## The pressure that gives NaLaHf2O6 (P4/mmm) a chosen density

This entry records a search for the pressure at which NaLaHf2O6 (P4/mmm) attains a density of 7.75 g/cm³ to within 0.02 g/cm³, using PBE in CP2K. For this question the available runs cover 0, 3, 6 and 9 GPa only.

The opening run is made at 3 GPa and comes out at 7.62 g/cm³. So far the result is too low. It is known that pressure raises the density, so 6 GPa is the natural next step, and it gives 7.74 g/cm³. This meets the target: at 6 GPa the value is 7.74 g/cm³, found after two runs.